We calculate the isotopically pure lattice thermal conductivity at 300 K of 12 crystals that contain gallium one by one with PBEsol in the unnamed code until one reaches 19 W/(m K) within 1 W/(m K).

Previous calculations already determine the transverse speed of sound for every candidate, which the table summarises.

| candidate | structure | transverse speed of sound (km/s) |
|---|---|---|
| GaCuHg2Se4 | I-4 | 1.707 |
| GaAgTe2 | I-42d | 1.741 |
| Ga2In3N5 | Imm2 | 3.207 |
| Al3Ga2InSb6 | P3m1 | 2.320 |
| AlGa2SbAs2 | P3m1 | 2.648 |
| AlGaSbAs | P3m1 | 2.629 |
| AlGa2In2Sb5 | R3m | 2.131 |
| GaAgSe2 | I-42d | 1.795 |
| Al4GaP5 | I-4 | 4.163 |
| GaN | rock salt | 4.582 |
| AlGaIn4As6 | P3m1 | 2.337 |
| Ga2Ru | Fddd | 3.206 |

Earlier results for crystals that contain gallium show that those with a higher transverse speed of sound mostly have a higher isotopically pure lattice thermal conductivity at 300 K. This guides the choice of candidates. The search starts at Ga2In3N5, whose isotopically pure lattice thermal conductivity at 300 K is 60 W/(m K). To bring the result down, we take a crystal with a lower transverse speed of sound, namely GaAgTe2 at 1.741 km/s. Its result is 3 W/(m K). A straight line through the last two results crosses the target at a transverse speed of sound near 2.153 km/s. We therefore calculate AlGa2In2Sb5, whose transverse speed of sound of 2.131 km/s is closest, and get 10 W/(m K). From a linear estimate through the last two results, the target lies at a transverse speed of sound of about 2.632 km/s. The closest remaining crystal, AlGaSbAs (2.629 km/s), gives 16 W/(m K). A linear estimate from the last two results places the target near a transverse speed of sound of 2.878 km/s. The nearest remaining candidate is AlGa2SbAs2 (2.648 km/s), which yields 21 W/(m K). None of the untried candidates has a transverse speed of sound between 2.629 km/s and 2.648 km/s, the range in which the results so far and the search rule place the wanted crystal. The search therefore ends after five runs without finding it. The closest value belongs to AlGa2SbAs2, at 21 W/(m K).